# Adjusting pressure to obtain a given mean nearest-neighbour distance for SiGePb2C4 (P3m1)

I want to find the pressure at which SiGePb2C4 (P3m1) has a mean nearest-neighbour distance of 1.975 Å, within 0.003 Å. For this, I run PBE calculations in GPAW. My calculations are restricted to the settings 0, 5, 10 and 15 GPa, so I cannot evaluate any value in between.

Run 1 is at 0 GPa. It gives 2.029 Å. So far the value is too high. It is known that pressure usually brings the atoms closer together. I therefore choose 10 GPa as the next setting and obtain 1.989 Å.

A straight line through the last two runs reaches the target at about 13.5 GPa. The nearest available setting is 15 GPa, which gives 1.973 Å. This is within the tolerance, so I stop here.